**Search over strain along [001] under uniaxial stress for a target volume per atom of ZnCd3Te2Se2 (Amm2)**

At which strain along [001] under uniaxial stress does the volume per atom of ZnCd3Te2Se2 (Amm2) come to 30.088 Å³, within 0.010 Å³? I used r2SCAN calculations in VASP to find out. Calculations are possible at -3.6, -2.4, -1.2 and 0 % only, and at no other setting.

My first run was at 0 %, and the result is 30.307 Å³. The current value is too high. From physics, stretching a crystal usually gives it more volume. The next setting is therefore -2.4 %, and there the value is 30.159 Å³. A straight line through the last two runs reaches the target at about -3.6 %. The nearest setting available is -3.6 %, which gives 30.085 Å³. With this result the search is finished, after three runs in total.